For GaSb (zinc blende), we searched for the share of Sb replaced by As that brings the bulk modulus to 55.18 GPa, allowing a deviation of 0.70 GPa, using PBE as implemented in VASP. Runs are available at 0, 25, 50, 75 and 100 % and at no other settings.

At 50 %, the starting point, the result is 51.30 GPa.

The result is below the target, but from one run the direction to take is unclear. A run at 100 % gives 59.76 GPa.

Following a straight line through the two most recent runs, we expect the target around 73 %. At 75 %, the nearest available setting, we obtain 55.06 GPa.

That result lies within the tolerance, and no further runs were needed. The search took three runs in total.